**The biaxial strain in the (0001) plane at which GeS (R3m) reaches a given volume per atom**

Let us ask at what biaxial strain in the (0001) plane the volume per atom of GeS (R3m) equals 20.21 Å³, allowing a tolerance of 0.03 Å³. The answer comes from calculations with AM05, made in SIESTA 5.4.2. Calculations are available only at the following settings: -1.5, -0.75, 0, +0.75 and +1.5 %.

Starting at −1.5 %, we find 19.58 Å³. The value so far is too low. Since stretching a crystal usually gives it more volume, the next setting lies on the side that corrects this, and it is −0.75 %. It gives 19.74 Å³. By a linear estimate from the two latest runs the target lies at about +1.45 %, so the next run is made at +1.5 %, the nearest setting available. It gives 20.20 Å³. This is close enough to the target, and no further run is needed.

For reference, the runs are gathered below in the sequence in which they were performed.

```
strain (%)  volume per atom (Å³)
−1.5                       19.58
−0.75                      19.74
1.5                        20.20
```